# Finding the biaxial strain in the (001) plane that gives a target volume per atom for FeNi5Pt2 (P4/mmm)

Question: at what biaxial strain in the (001) plane does the volume per atom of FeNi5Pt2 (P4/mmm) reach 12.07 Å³, within 0.02 Å³? I answered this with PET-OMat-S calculations in UPET 0.3.1. Only -1.5, -0.75, 0, +0.75 and +1.5 % can be run, and nothing in between.

I began at +0.75 % and got 12.28 Å³. Current result: too high. Stretching a crystal usually gives it more volume, so the correction points one way, and −0.75 % is the next run. It gives 12.08 Å³. The target was 12.07 Å³, and this result is within the tolerance, which ends the search.